Finding the share of S replaced by Se at which the bulk modulus of GaCd2AgS4 (I-42m) is 56.0 GPa, within 0.5 GPa, took several PBEsol calculations in the unnamed code, which I describe below. I should add that I can only run the calculations at 0, 25, 50, 75 and 100 % and at nothing in between.

The first setting was 25 %, with a result of 62.9 GPa. It was too high, and without a second point I had no idea which way to go, so I ran 50 % as well, giving 60.3 GPa. Drawing a straight line through the last two results puts the target at roughly 91 %. The closest setting I could use was 100 %, and there the result was 55.7 GPa. Since this lies within the tolerance, the search was complete after three runs.